Exercise: at which biaxial strain in the (0001) plane does the strain normal to the plane of Na5BrCl4 (R-3m) reach 1.2 %, within 0.2 %? Calculations with PBEsol in VASP answer this. We may compute the crystal at -2.4, -1.2, +1.2 and +2.4 % and at no other setting.

At -2.4 %, the first run gives 2.1 %. Because a crystal that is stretched in a plane usually gets thinner across it, a result that is too high calls for +1.2 % next. It gives -1.1 %. Drawing a straight line through the last two points puts the target near -1.4 %. We run the nearest setting, -1.2 %, and get 1.1 %. The result meets the target 1.2 % within the tolerance, so no further run is needed.